For Al4B3P7 (Cm), the biaxial strain in the (001) plane is varied until the minimum direct gap is within 0.01 eV of 1.11 eV. All runs use RPBE in Quantum ESPRESSO 7.5. Crystal structures were relaxed with PBE before these calculations. Runs exist for -0.5, 0, +0.5 and +1 % only. Other settings are not covered.

The search starts at 0 %, which gives 0.98 eV.

Too low. To find the direction, the next run is made at −0.5 %, giving 0.95 eV.

The value moved away from the target, so the search turns to +1 %. It gives 1.11 eV.

That lies within the tolerance, so no further runs are made.

Each run is given below, in the sequence in which it was carried out.

```
strain (%)  minimum direct gap (eV)
0                              0.98
−0.5                           0.95
1                              1.11
```